Searching crystals that contain selenium for a target band gap

The question here is which of 16 crystals that contain selenium has a band gap of 1.53 eV, within 0.07 eV. The band gap is calculated with TPSS in VASP, one candidate at a time. The crystal structures were relaxed beforehand with a different method, r2SCAN. Each candidate's mean atomic mass is known in advance and appears in the table below.

```
candidate    structure  mean atomic mass (u)
Cd8Se5S3           R3m                  86.9
Cd4Te3Se            Cm                 113.9
Pb5Se2S3          Immm                 129.0
ZnSe          wurtzite                  72.2
Ga2CdSe4           I-4                  81.1
Zn5Te4Se          Imm2                  91.6
GeBi2Te2Se2      I-4m2                 129.1
Zn6Te4SeS           P3                  84.5
LaSeF         P6_3/mmc                  79.0
Hg4TeSeS2         P3m1                 134.1
Pt2SeO          P4/mmm                 121.3
Mg2CdWSe6         Imm2                  81.9
GeSb2Te2Se2      I-4m2                 104.2
GaAgSe2          I-42d                  83.9
Al3GaCd2Se8         C2                  71.9
Pb3Se2S           Immm                 135.3
```

For crystals that contain selenium, earlier results suggest that a higher mean atomic mass usually comes with a smaller band gap, and the search follows this. First we calculate Zn5Te4Se, which gives 1.24 eV. Too low. Moving to a lower mean atomic mass, the search takes Mg2CdWSe6, at 81.9 u, which returns 0.27 eV. The result for Mg2CdWSe6 moved away from the target, against the rule of thumb, so the mean atomic mass is not all that counts. The search continues. Since the value falls short of the target, ZnSe was taken next because of its lower mean atomic mass of 72.2 u. The result is 1.55 eV. That matches the target of 1.53 eV, so this crystal is the one sought.